## Screening crystals of three elements for a target formation energy

The task is to find which of 10 crystals of three elements has a formation energy of −2.55 eV/atom, within 0.10 eV/atom. The formation energy is calculated for one candidate at a time with SevenNet-l3i5 in SevenNet 0.13.0.

Values of the mean nearest-neighbour distance, known from earlier calculations, are available for every candidate:

| candidate | structure | mean nearest-neighbour distance (Å) |
|---|---|---|
| Mg6ZnO7 | C2/m | 2.12 |
| In3As2P | I-4m2 | 2.64 |
| Zn4TeSe3 | P3m1 | 2.51 |
| ZrCdF6 | R-3m | 2.25 |
| ZrFeP | P-62m | 2.48 |
| FePdSn2 | P6/mmm | 2.73 |
| Cr3Fe3Ge2 | Amm2 | 2.45 |
| CoNiPt6 | P4/mmm | 2.75 |
| NaAlGe | P4/nmm | 2.80 |
| Ga3Sb2As | I-4m2 | 2.59 |

Among crystals of three elements, a larger mean nearest-neighbour distance mostly goes with a higher formation energy, according to earlier results. This guides the choice of candidates.

Calculation of ZrFeP comes first and gives −1.05 eV/atom. With the value too high, Mg6ZnO7 follows, with a smaller mean nearest-neighbour distance of 2.12 Å. It yields −2.50 eV/atom. With this value inside the tolerance, the crystal is the one sought, and the workflow finishes after two runs.